## Screening crystals that contain oxygen for a chosen density

Target: a density of 8.59 g/cm³ (tolerance 0.20 g/cm³) among 11 crystals that contain oxygen. I run PBEsol in VASP on one candidate after another. The mean atomic mass is already known for every candidate:

| candidate | mean atomic mass (u) |
|---|---|
| LaCuC2O6 (R-3) | 32.2 |
| Mg3ZnSi2O8 (Pmc2_1) | 23.0 |
| Cs2TaNbO6 (Fm-3m) | 63.6 |
| LiInPb2O6 (P-31m) | 63.2 |
| V2WO8 (Cmm2) | 37.6 |
| WGe2SnO8 (P2/m) | 48.0 |
| Mn3Hg2O5 (I4/mmm) | 64.6 |
| InAgSO (P3m1) | 67.7 |
| HfTiV2O8 (P2) | 38.0 |
| NaTaO3 (P4/mbm) | 50.4 |
| LuFePO (P4/nmm) | 69.4 |

I go by a trend from earlier results for crystals that contain oxygen: the ones with a higher mean atomic mass mostly also have a higher density.

1. For Cs2TaNbO6, the first candidate, the density is 7.67 g/cm³.
2. Too low, so next a crystal with a higher mean atomic mass: LuFePO, at 69.4 u. It gives 8.65 g/cm³.

That is the one. I stop here.